## The band gap of crystals that contain zinc: locating a crystal with a wanted value

Among 11 crystals that contain zinc, the one with a band gap of 0.882 eV is to be found, to within 0.100 eV. The candidates are calculated one at a time in VASP 6.6.1 with HSE06.

Before the search is started, the known values of volume per atom for the candidates are listed, taken from earlier calculations.

<table>
<tr><th>candidate</th><th>structure</th><th>volume per atom (Å³)</th></tr>
<tr><td>ZnCd3Te2SeS</td><td>Pm</td><td>29.6</td></tr>
<tr><td>ZnIn2SeS3</td><td>Cm</td><td>25.1</td></tr>
<tr><td>Zn4CdSe3S2</td><td>R3m</td><td>22.9</td></tr>
<tr><td>ZnCu2GeS4</td><td>Ama2</td><td>18.9</td></tr>
<tr><td>MgZnC2N4</td><td>I2_12_12_1</td><td>13.8</td></tr>
<tr><td>Zn3Hg2Se4S</td><td>R3m</td><td>24.9</td></tr>
<tr><td>ZnSnO3</td><td>I4/mcm</td><td>11.7</td></tr>
<tr><td>Zn2Cu4SiGeS8</td><td>C2</td><td>18.6</td></tr>
<tr><td>ZnO</td><td>P6_3/mmc</td><td>11.5</td></tr>
<tr><td>MgZnSe2</td><td>Pmc2_1</td><td>24.7</td></tr>
<tr><td>MgZnO2</td><td>P4/nmm</td><td>9.6</td></tr>
</table>

For crystals that contain zinc, the volume per atom and the band gap have mostly moved in opposite directions in earlier results: a larger volume per atom went with a smaller band gap. The next candidate is chosen on this basis.

First, MgZnC2N4 is calculated, and a value of 5.057 eV is found.

The value is too high. The next candidate is therefore ZnCd3Te2SeS, whose volume per atom of 29.6 Å³ is larger, and 0.823 eV is found for it.

This crystal is therefore the one that was looked for, and the search is complete.